We want the pressure at which KNaFeF4 (I4mm) has a band gap of 0.207 eV. A deviation of up to 0.006 eV is acceptable. The calculations use PBEsol in VASP. Runs are available only at 0, 3, 6, 9 and 12 GPa.

The first run, at 12 GPa, gives 0.168 eV.
The search starts at the edge of the range of settings. That first value is already too low. So every remaining candidate lies on one side. Next comes 6 GPa. The result is 0.210 eV.
The target was 0.207 eV. This result lies within the tolerance, so we stop after two runs.
An interpolation between runs places exactly 0.207 eV at about 6.43 GPa.